For WSeS (Pm), runs with rev-vdW-DF2 in VASP search for the share of S replaced by Te that brings the formation energy to -0.2742 eV/atom, within 0.0200 eV/atom. At settings other than 0, 25, 50, 75 and 100 %, no runs can be done.

Starting at 0 % yields -0.7534 eV/atom. Starting from an extreme setting gave a value that was too low. That leaves settings on one side only, and 50 % comes next, with a result of -0.5038 eV/atom.

From the last two results, a straight line suggests roughly 96 %. The nearest choice is 100 %, which gives -0.2791 eV/atom. This falls within the tolerance, so the search for -0.2742 eV/atom ends with three runs.